At what biaxial strain in the (100) plane is the volume per atom of InB2N3 (Cmc2_1) 8.50 Å³, to within 0.02 Å³? We find out with r2SCAN calculations in the unnamed plane-wave code. Runs are possible only at -1.5, -0.75, 0, +0.75 and +1.5 %.

The first try uses 0 % and yields 8.33 Å³. Because stretching a crystal usually gives it more volume, a value that is too low calls for a step toward +1.5 %. That run yields 8.54 Å³. The runs at 0 % and +1.5 % enclose the target. Between them lies +0.75 %, which gives 8.43 Å³. +0.75 % and +1.5 % sit next to each other in the list of settings. Their results enclose 8.50 Å³, but each misses it by more than the tolerance. The search stops here with +1.5 % as the closest, at 8.54 Å³. A straight line between the two points crosses the target near +1.23 %.